Search for a target formation energy among crystals of space group P2/m that contain sulfur

The search covers 10 crystals of space group P2/m that contain sulfur, with the goal of a formation energy of -1.077 eV/atom to within 0.030 eV/atom. Candidates are calculated one by one with PBEsol as implemented in GPAW.

Each candidate's mean atomic mass is known beforehand and appears in the following table.

```
candidate   mean atomic mass (u)
Mg2ZnCd3S6                  53.6
MgReS4                      56.5
Ge6SeS5                     56.3
Pb4Te2SeS                  149.4
Li2TiNiS4                   31.1
FeReS4                      61.7
ScAg2BiS4                   74.7
Ge4Te2SeS                   82.1
TaFeS2O2                    55.5
Sn4Te2SeS                  105.1
```

In earlier results for crystals of space group P2/m that contain sulfur, those with a higher mean atomic mass mostly had a higher formation energy. The search relies on this trend when choosing candidates.

The search begins with Pb4Te2SeS, and the calculation gives -0.440 eV/atom. The result lies above the target, so the search turns to Ge4Te2SeS, whose mean atomic mass of 82.1 u is lower. Its calculated value is -0.164 eV/atom. The calculation for Ge4Te2SeS does not follow the expected trend and takes the result further from the target. This indicates that more than the mean atomic mass is involved, and the search carries on. Since the result is above the target, a crystal with a lower mean atomic mass is chosen next. This is Li2TiNiS4, whose mean atomic mass is 31.1 u, and its result is -1.093 eV/atom. This crystal meets the target of -1.077 eV/atom within the tolerance, and the search ends after three runs.